At which strain along [100] under uniaxial stress does Si5GeN8 (Pm) attain a density of 3.621 g/cm³, within 0.005 g/cm³? The question was addressed by a series of PET-MAD-S 1.6 calculations in UPET 0.3.1. Runs can be carried out at -3, -1.5, 0, +1.5 and +3 % and at no other settings.

Starting at 0 % gave 3.606 g/cm³. As the result is too low and stretching a crystal usually lowers its density, the search was moved accordingly. With −1.5 %, 3.631 g/cm³ was obtained. Neither −1.5 % nor 0 % gives a result within the tolerance of the target, although 3.621 g/cm³ lies between the two. No further settings are available between them. The best result is 3.631 g/cm³, obtained with −1.5 %, and the target corresponds to about −0.9 % on a straight line between the two results.